## Search over pressure for a prescribed lattice parameter c of B2AsN (P-4m2)

Calculations with r2SCAN in VASP are carried out at several settings of pressure in order to determine where the lattice parameter c of B2AsN (P-4m2) reaches 4.257 Å, within 0.002 Å. Calculations are available only at the following settings: 0, 2, 4 and 8 GPa.

Starting at 0 GPa, the value obtained is 4.279 Å. The present value is too high. As pressure usually shortens the lattice parameters, the appropriate next setting is 4 GPa. The calculation at this setting gives 4.256 Å. The result matches the target within the tolerance, and the workflow stops after two runs.